Finding the strain along [110] under uniaxial stress that gives BaCaTi2O6 (P4/mmm) its target uniaxial stress

We want the strain along [110] under uniaxial stress at which the uniaxial stress of BaCaTi2O6 (P4/mmm) comes to 1.93 GPa, give or take 0.40 GPa. Calculations with rigid-ion Morse in LAMMPS should tell us. For this study, runs are limited to -1.6, -0.8, +0.8 and +1.6 %, with nothing in between.

The first run, at −0.8 %, gives −2.10 GPa. So far the result is too low. We know that more stretching needs more tensile stress, so that points to +1.6 % as the next setting. It gives 3.94 GPa. The straight line through the two most recent runs hits the target around +0.80 %. At +0.8 %, the nearest available setting, we get 2.01 GPa. Good enough: it is inside the tolerance band around 1.93 GPa, so no further runs are needed.